**Finding the strain along [11-20] under uniaxial stress that gives HfWTe2Se2 (P-6m2) a chosen volume per atom**

Suppose we need the volume per atom of HfWTe2Se2 (P-6m2) to be 24.919 Å³, within 0.010 Å³. We find the strain along [11-20] under uniaxial stress that achieves this by calculating with r2SCAN+D3(BJ) in VASP 6.6.1 at one setting after another. Runs were not possible at arbitrary settings. We could use -2, -1, 0, +1 and +2 % and no others.

The first run, at 0 %, gives 24.808 Å³. The result so far is too low. Since stretching a crystal usually gives it more volume, the next setting should lie on the side that corrects this, so we ran +1 %, which gave 24.915 Å³. This meets the target within the tolerance, and the search stops here. All together, two runs were made.